## A crystal with a set maximum gap near the Fermi level, sought among point defects in crystals that contain bismuth

A search is made among 13 point defects in crystals that contain bismuth for a maximum gap near the Fermi level of 2.01 eV, within 0.10 eV. One candidate at a time is calculated, with PBEsol in the unnamed code. Earlier calculations give the following values of distance to the site's neighbours for the candidates.

```
candidate	crystal structure	defect	mean distance to neighbours (Å)
Bi2SeO2	I4/mmm	12.5% Te	3.55
Bi2SiO5	Cmc2_1	S-doped, cell of 32 atoms	2.07
ScFeBi2O6	R3	Mn-doped, cell of 40 atoms	2.03
TaBiO4	P-1	S-doped, cell of 24 atoms	2.43
LaBiTe2O	P4/nmm	Se-doped, cell of 30 atoms	2.66
KBi2SbO6	R3	As-doped, cell of 40 atoms	1.88
In2Bi2Sb2Te9	–	Sn-doped, sheet, cell of 30 atoms	3.05
SrBiClO2	Cmcm	25% Se	3.60
TiBi2O5	Cmc2_1	S-doped, cell of 32 atoms	2.23
AlBiO3	R3c	Ga-doped, cell of 40 atoms	1.98
La3Au3Bi4	I-43d	Se-doped, cell of 40 atoms	2.88
BiVO4	I4_1/a	As-doped, cell of 24 atoms	2.49
BiSeO	I4/mmm	F-doped, cell of 30 atoms	2.50
```

The choice was guided by earlier results for point defects in crystals that contain bismuth: where the distance to the site's neighbours is larger, the maximum gap near the Fermi level is mostly smaller.

First candidate: As-doped KBi2SbO6. Result: 2.60 eV.

The result is too high, so a crystal with a larger distance to the site's neighbours is taken next: S-doped TiBi2O5, with 2.23 Å. It gives 2.49 eV.

Since the last value exceeds the target, a candidate with a larger distance to the site's neighbours is chosen. As-doped BiVO4 (2.49 Å) gives 2.04 eV.

The search is complete after three runs: As-doped BiVO4 gives 2.04 eV.